Target: an effective hole mass of 0.147 mₑ, within 0.020 mₑ, among 10 crystals of space group R-3m. Each candidate is calculated in turn with optB88-vdW in CP2K. Earlier calculations give the following values of minimum direct gap for the candidates.

```
candidate	minimum direct gap (eV)
LaTlTe2	1.6
SrCN2	4.0
LiAlS2	3.1
LaTlSe2	2.1
PbBi2Te4	0.5
LaTlS2	2.5
CsLuS2	2.8
CsYS2	2.8
CaCN2	4.3
CsLaTe2	2.0
```

Earlier results for crystals of space group R-3m show that those with a larger minimum direct gap mostly have a larger effective hole mass. This was used to guide the choice. A first calculation, for SrCN2, gives 0.867 mₑ. Above target, so the next candidate has a smaller minimum direct gap: PbBi2Te4 at 0.5 eV, giving 0.157 mₑ. The crystal sought has been found.